Using PBEsol in GPAW, we determine at which biaxial strain in the (110) plane the Fermi velocity of AlNi (CsCl type) comes to 7.210 ×10⁵ m/s, within 0.009 ×10⁵ m/s. The runs were limited to -3, -2, -1 and 0 %, and any answer has to be chosen from among these settings.

A first calculation at −2 % yields 7.139 ×10⁵ m/s. Since the result is too low and a single run gives no direction, the next calculation is at −3 %. The result is 7.209 ×10⁵ m/s. The value is within the tolerance, which completes the search after two runs.